So we have 11 crystals that contain arsenic to pick from. Target effective hole mass: 0.622 mₑ, tolerance 0.030 mₑ. Calculations are HSE06 in VASP 6.6.1, one crystal at a time.

Each candidate has a known band gap from earlier calculations. They are listed below.

```
candidate        structure  band gap (eV)
CsNa2As            Heusler            1.2
In6SbAsP4             C222            0.8
MgSnAsP         I2_12_12_1            1.7
Sc2AgAsSe2           I-4m2            1.9
CsMg4As2P           P4/mmm            2.0
B2SbAs                  Cm            1.3
SrMg2AsP              P3m1            2.0
KMg4As2P            P4/mmm            1.8
Al3Ga3Sb2As3P           Cm            1.5
Ba2Ca2BiAsS           I4mm            1.0
AlGa2Cd3As3Se3          Cm            1.4
```

We look at earlier results for crystals that contain arsenic. Those with a larger band gap mostly show a larger effective hole mass. So we choose with that in mind.

Start with AlGa2Cd3As3Se3. It comes out at 0.183 mₑ. Too low. So next we want a larger band gap. That's CsMg4As2P, at 2.0 eV. It gives 0.945 mₑ. From the last two points, a straight line gives a band gap of roughly 1.7 eV. MgSnAsP is closest among the rest, at 1.7 eV. We get 0.283 mₑ. Put a straight line through the last two results. It puts the target at a band gap of about 1.9 eV. Of those left, Sc2AgAsSe2 comes closest, at 1.9 eV. It gives 0.987 mₑ. A linear estimate from the last two results says: band gap near 1.8 eV. The nearest candidate left is KMg4As2P, with 1.8 eV. Result: 0.612 mₑ. That is within the tolerance of the target. So we have found it, after five runs.